At which share of Na replaced by In does the density of Na (bcc) reach 4.237 g/cm³, within 0.300 g/cm³? This section answers the question with PET-OMat-S calculations in UPET 0.3.1. Calculations are available only at 0, 25, 50, 75 and 100 %.

The first run, at 100 %, gives 6.894 g/cm³. A value that is too high at the extreme setting of the range leaves only one direction open. The search continued with 75 % and obtained 5.688 g/cm³.

A linear estimate from the last two runs places the target near 45 %. The closest setting that can be used is 50 %, and it yields 4.238 g/cm³. This satisfies the tolerance around the target 4.237 g/cm³, and the search concludes after three runs.